We search 10 crystals that contain chlorine for a volume per atom of 16.3 Å³, within 0.7 Å³, with one PBEsol calculation in VASP per candidate.

The known mean atomic mass of the candidates is as follows:

| candidate | structure | mean atomic mass (u) |
|---|---|---|
| Li2H4BrClO2 | P2_1/m | 16.53 |
| K2PtCl6 | P4/mnc | 54.00 |
| Cs2PtCl6 | Fm-3m | 74.84 |
| Ag3Br2Cl | P-6m2 | 86.48 |
| Cu2NCl | P-6m2 | 44.14 |
| K4PCl | R-3m | 37.14 |
| NaClO4 | F-43m | 20.41 |
| K2ReCl6 | Fm-3m | 53.01 |
| LiAg2Cl6 | P321 | 48.38 |
| LiNbNCl | P-6m2 | 37.33 |

Among crystals that contain chlorine, a higher mean atomic mass has mostly gone with a larger volume per atom in earlier results. The choice is guided by this.

The first candidate, Li2H4BrClO2, gives 11.5 Å³. The value falls short of the target, so K4PCl, with a higher mean atomic mass of 37.14 u, comes next and gives 37.3 Å³. Linearly, the last two results point to a mean atomic mass of about 20.36 u. Among the remaining candidates, NaClO4 (20.41 u) is closest. It gives 16.2 Å³. This crystal matches the target of 16.3 Å³ within tolerance and is the one sought, found after three runs.